We have 9 crystals that contain gallium and want one with a formation energy of −0.409 eV/atom, give or take 0.080 eV/atom. Each candidate gets its own PBE calculation in SIESTA.

The following table collects the volume per atom of each candidate, as known from earlier calculations.

```
candidate             volume per atom (Å³)
GaAlSb2 (R3m)                        30.40
Ga2Ru3Sb2 (C2/m)                     19.35
Ga4In4Sb5AsP2 (Fmm2)                 30.11
Ga2AsN (P3m1)                        17.77
ScGaN2 (P3m1)                        13.32
GaAlN2 (P-4m2)                       11.27
AlGa3As2N2 (Fmm2)                    17.17
LiTi2GaO6 (P4/mmm)                   11.42
ScAlGa2O6 (R3)                       10.26
```

Among crystals that contain gallium, a larger volume per atom mostly goes with a higher formation energy, according to earlier results. The search uses this to pick its next candidate.

First up is Ga2Ru3Sb2, yielding −0.044 eV/atom. That is too high, so we pick a crystal with a smaller volume per atom: AlGa3As2N2, with 17.17 Å³. It gives −0.295 eV/atom. To bring the value down, we try ScGaN2, with a volume per atom of 13.32 Å³, which is smaller. It returns −1.187 eV/atom. Here the trail runs out. To reach −0.409 eV/atom, the crystal should have a volume per atom between 13.32 Å³ and 17.17 Å³, judging by the results so far and the rule that steers the search. None of the remaining candidates lies in that range. The nearest result comes from AlGa3As2N2, which reaches −0.295 eV/atom.